Searching crystals that contain aluminium for a wanted maximum zone-centre phonon frequency without LO shift

We look for a maximum zone-centre phonon frequency without LO shift of 417.53 cm⁻¹, within 20.00 cm⁻¹, among 9 crystals that contain aluminium, calculating one candidate at a time with MACE-MPA-0 in MACE 0.3.16. Earlier calculations give the volume per atom of each candidate:

| candidate | volume per atom (Å³) |
|---|---|
| Al2GaPt2 (P3m1) | 16.31 |
| Al2Ga3Sb2As3 (R3m) | 25.97 |
| YAl2GaN4 (Pm) | 12.68 |
| AlGa2AsP2 (I-4m2) | 21.71 |
| AlCoMo (P31m) | 13.47 |
| AlGa3Cu4O8 (P-3m1) | 11.16 |
| Al6Cu5Ir (Pmmm) | 13.26 |
| Al2Ni2CuPt (P-4m2) | 15.60 |
| NbAlMo2 (Heusler) | 16.25 |

Among crystals that contain aluminium, a larger volume per atom mostly goes with a lower maximum zone-centre phonon frequency without LO shift, according to earlier results. This helps us choose.

The calculation for Al2Ga3Sb2As3, the first candidate, gives 336.91 cm⁻¹. This lies below the target. A crystal with a smaller volume per atom comes next, namely AlGa2AsP2 (21.71 Å³), and the result is 410.58 cm⁻¹. So this is the crystal we wanted, found after two runs.